## Which of the crystals that contain calcium has the wanted density

Problem: which of 12 crystals that contain calcium has a density of 8.9 g/cm³, within 0.1 g/cm³? I calculate the density with PBE in VASP 6.6.1, one candidate at a time.

I use the known mean atomic mass of the candidates, given in the following table.

```
candidate           mean atomic mass (u)
BaCaLuAsO6 (F-43m)                  52.3
Ca2LaFeO6 (R-3)                     37.1
CaPdBr6 (R-3)                       78.2
K5Ca2P3 (I4/mmm)                    36.9
SrCaHf2O4F4 (Pm)                    52.1
CaOs4Sb12 (Im-3)                   133.1
KCaNbWO6 (F-43m)                    45.2
Ca2Mg4Bi3As (Cm)                    87.9
CaAg2O2 (C2/c)                      57.6
SrCaSn2O6 (P4/mmm)                  46.1
CaMgO2 (Imma)                       24.1
BaCaYNbO6 (F-43m)                   45.5
```

Among crystals that contain calcium, a higher mean atomic mass has mostly gone with a higher density in earlier results, and this guides my choice. For SrCaHf2O4F4, my first candidate, I obtain 6.6 g/cm³. The value is too low, so the next candidate is Ca2Mg4Bi3As, with a higher mean atomic mass of 87.9 u. It yields 5.1 g/cm³. This is against the rule of thumb: Ca2Mg4Bi3As lies further from the target. Other factors besides the mean atomic mass matter, so I keep searching. To bring the value up I need a higher mean atomic mass, so I calculate CaOs4Sb12 (133.1 u) and find 9.0 g/cm³. This crystal is the answer, and I need no further candidates.